### Looking through crystals of space group P-3m1 for a target minimum direct gap

The goal here is to find, among 11 crystals of space group P-3m1, a crystal with a minimum direct gap of 2.5 eV, within 0.2 eV. Each candidate is calculated separately with PBE in CP2K. The structures used here come from an earlier relaxation with LDA, not with the method of the present calculations.

Before the search begins, the mean atomic mass is known for every candidate. The table lists these values.

```
candidate   mean atomic mass (u)
Cs2ZrF6                    52.34
Sr3ZrTi2O9                 39.59
Al2GaInO6                  33.45
Sr3HfTi2O9                 45.41
LaYO3                      55.16
Sr3Ti2PbO9                 47.32
Cs2TiF6                    47.52
Cs2HfF6                    62.03
Cs2SnF6                    55.39
Sr3Ti2SnO9                 41.42
Ba3SrTa2O9                 67.03
```

For crystals of space group P-3m1, a higher mean atomic mass has mostly gone together with a larger minimum direct gap in earlier results, and this helps us decide which candidate to try.

First, we calculate Sr3Ti2SnO9. The result is 2.8 eV.

Since the result is above the target, we look for a lower mean atomic mass. Sr3ZrTi2O9, at 39.59 u, gives 2.5 eV.

The search ends here, as this crystal matches what we were looking for.